Among 13 crystals with the zinc-blende structure, we want one whose band gap is 0.68 eV, within 0.10 eV. The band gap comes from PBE+D3 calculations in GPAW, one crystal at a time. Earlier calculations provide one more number per candidate, the volume per atom. See the table.

| candidate | volume per atom (Å³) |
|---|---|
| AlSb | 29.542 |
| BP | 11.609 |
| InN | 15.741 |
| ZnSe | 22.630 |
| BN | 5.904 |
| CuBr | 22.482 |
| HgTe | 35.029 |
| CdTe | 34.378 |
| MgO | 12.079 |
| AlP | 20.603 |
| GaSb | 29.309 |
| InSb | 35.160 |
| BSb | 17.923 |

Among crystals with the zinc-blende structure, the band gap is mostly smaller where the volume per atom is larger. This is known from earlier results. We choose candidates with it in mind.

1. For MgO, the first candidate, the band gap is 3.58 eV.
2. Too high. We move to a larger volume per atom and choose CdTe, whose volume per atom is 34.378 Å³. The result is 0.74 eV.

This value is close enough to 0.68 eV. We have found our crystal.